Using PBE in SIESTA, we searched for the strain along [010] under uniaxial stress at which HfMoO5 (Pmn2_1) has an effective electron mass of 1.22 mₑ, within 0.01 mₑ. Only -1.2, 0, +1.2 and +2.4 % are available as settings for the runs.

The first run, at 0 %, gives 1.10 mₑ. The value falls short of the target. A second run at +1.2 % gives 1.16 mₑ. A straight line through the last two runs points to about +2.4 %. The run at +2.4 %, the nearest setting, gives 1.23 mₑ. The target is reached at +2.4 %, with 1.23 mₑ. In total we made three runs.